The target is a formation energy of -1.2949 eV/atom, with a tolerance of 0.0600 eV/atom. The candidates are 8 crystals that contain bromine. The formation energy comes from PBE calculations in VASP 6.6.1, one crystal at a time. Earlier calculations give the volume per atom of each candidate. They are listed below.

\begin{tabular}{lrr}
\hline
candidate & structure & volume per atom (Å³) \\
\hline
Ta4PBr & P4mm & 20.02 \\
SrMgBr4 & R-3m & 30.71 \\
Rb3Na2Br5 & I4/mmm & 37.69 \\
Cs5RbBr6 & P2/m & 41.50 \\
Cu2Ag2BrCl3 & Pmm2 & 20.24 \\
Rb2CaSnBr6 & P4/mmm & 39.19 \\
Na2SbH2Br & Pm & 22.63 \\
Cs3Na3Br2O2 & Fmmm & 30.41 \\
\hline
\end{tabular}

For crystals that contain bromine, the formation energy mostly falls as the volume per atom rises. Earlier results show this. The choice of the next candidate follows it.

First candidate: Cu2Ag2BrCl3, with a formation energy of -0.3098 eV/atom. Too high. Cs3Na3Br2O2 is chosen next for its larger volume per atom of 30.41 Å³. The result is -1.3176 eV/atom. The search ends with this crystal, after two runs. Its result is within the tolerance.